Crystals that contain sodium and their band gaps: finding a match

The question is which of 10 crystals that contain sodium has a band gap of 1.1 eV, within 0.2 eV. We calculate the band gap with LDA in Elk 10.4.9, one candidate at a time. The structures weren't relaxed again. They had been relaxed with PBE before.

For each candidate the mean atomic mass is already available, as listed below.

| candidate | mean atomic mass (u) |
|---|---|
| NaMgF3 (cubic perovskite) | 21 |
| NaTiCu3Se4 (P-43m) | 64 |
| NaHF2 (R-3m) | 15 |
| NaAgSn (P6_3/mmc) | 83 |
| NaCl (rock salt) | 29 |
| NaLuO2 (R-3m) | 57 |
| NaSrP (P-62m) | 47 |
| KNaHI (P4mm) | 47 |
| Na2NbSbO6 (Fm-3m) | 36 |
| Na2CaIN (P4/mmm) | 45 |

For crystals that contain sodium, the mean atomic mass and the band gap have mostly moved in opposite directions in earlier results: a higher mean atomic mass, a smaller band gap. That tells us where to look next.

First we calculate NaMgF3. The result is 5.6 eV.

Since that's too high, we look for a higher mean atomic mass. For NaTiCu3Se4 the mean atomic mass is 64 u, and the result is 1.2 eV.

That's close enough to 1.1 eV: NaTiCu3Se4 comes out at 1.2 eV, and we needed two runs.